Calculations with AM05, run in SIESTA, are used to find the biaxial strain in the (110) plane that gives TaC (rock salt) a volume per atom of 10.67 Å³ within 0.01 Å³. The runs are restricted to the settings -1.5, -1, -0.5 and 0 %. Intermediate values cannot be computed.

The first run, at 0 %, gives 10.89 Å³. The value obtained is too high. Physically, stretching a crystal usually gives it more volume. The search accordingly proceeds to -0.5 %, with a result of 10.82 Å³. A linear estimate through the two latest runs gives about -1.57 %. The run at the nearest setting, -1.5 %, yields 10.68 Å³. This agrees with the target of 10.67 Å³ within the tolerance. The search stops.